Among 16 crystals of space group P4/mmm, we look for one whose volume per atom is 15.392 Å³, to within 0.600 Å³. Each candidate is calculated separately with MACE-MPA-0, using MACE. The table below lists the mean atomic mass of each candidate, which is already known.

```
candidate,mean atomic mass (u)
NiRu,80
Ta2Al5Ru,75
ScZrN2,41
Sr2TaSnO6,57
CaZrAl2O6,28
HfNbV2N4,54
LiMg6GaO8,22
HfNiPb5,182
GeSb,97
In2CdSiO6,47
CoPtW6,170
Al5CoRu4,60
Sr2VAsO6,40
MgCo2CuN,44
ZrZn2In,84
ZrVN2,43
```

To choose among the candidates, we use a trend seen in earlier results for crystals of space group P4/mmm: those with a higher mean atomic mass mostly show a larger volume per atom.

1. We start the search with GeSb and obtain 25.369 Å³.
2. That lies above the target, so we look for a lower mean atomic mass. The choice is LiMg6GaO8, whose mean atomic mass is 22 u, and the result is 9.554 Å³.
3. From a linear estimate based on the last two runs, the target should lie at a mean atomic mass near 50 u. The closest candidate left is In2CdSiO6, with 47 u. Its result is 12.264 Å³.
4. A linear estimate gives a mean atomic mass of about 76 u. Among the remaining candidates, Ta2Al5Ru comes closest at 75 u. It gives 15.553 Å³.

With this, the target of 15.392 Å³ is met, and the search among the crystals ends.